Search among crystals of space group P-6m2 that contain silver for a target volume per atom

Target: a volume per atom of 16.4 Å³, within 0.3 Å³. Candidates: 10 crystals of space group P-6m2 that contain silver. Each is calculated with PET-MAD-S 1.6 in UPET, one at a time.

Known values of the mean atomic mass for all candidates:

```
candidate,mean atomic mass (u)
Li2VAgO4,29.59
InCuAg,95.41
Ag6BiSb,122.25
Sc2AgGeN4,40.80
Li2CuAgF4,32.66
InCu3AgBi,103.72
Zn2In3Ag3,99.85
Sc2AgSiN4,35.24
Al3Ag,47.20
InAg3,109.61
```

In earlier results for crystals of space group P-6m2 that contain silver, mean atomic mass and volume per atom mostly rise together. We pick candidates with this in mind.

A first calculation on Sc2AgSiN4 gives 12.4 Å³.

Too low. Next is InCuAg, whose mean atomic mass is higher at 95.41 u. The result is 17.1 Å³.

This is too high. A crystal with a lower mean atomic mass is next: Al3Ag, with 47.20 u. It gives 16.3 Å³.

That is within the tolerance, so this crystal is the one sought. The search took three runs.